Mean nearest-neighbour distance of VWN2 (Pmn2_1) as a function of biaxial strain in the (001) plane

For VWN2 (Pmn2_1), the mean nearest-neighbour distance depends on biaxial strain in the (001) plane. Which value gives 1.9314 Å, within 0.0007 Å? r2SCAN calculations in VASP 6.6.1 decide. Each run must use one of the listed settings. These are 0, +1.5, +3 and +4.5 %.

We start at +3 %. The result is 1.9386 Å. Here the result is too high. It is known that stretching a crystal usually moves its atoms apart. Following this, we try +1.5 %. It yields 1.9334 Å. Still short of the target. Going further, to 0 %, gives 1.9297 Å. So no available setting works. The neighbours 0 % and +1.5 % bracket 1.9314 Å, but both results fall outside the tolerance. 0 % is closest, with 1.9297 Å. A straight line through the two results meets the target at roughly +0.7 %.